Calculations with r2SCAN in VASP are used to find the pressure at which AlPt (P2_13) has a mean nearest-neighbour distance of 2.5929 Å. A deviation of up to 0.0020 Å is accepted. A run can be set up at 0, 3, 6, 9 and 12 GPa, but not at any other setting.

The search starts at 0 GPa. The result is 2.6038 Å. So far the result is too high. It is known that pressure usually brings the atoms closer together. This points to 3 GPa as the next setting, which gives 2.5927 Å. That meets the target within the tolerance, so the search finishes with two runs. An interpolation between the runs puts exactly 2.5929 Å at about 2.95 GPa.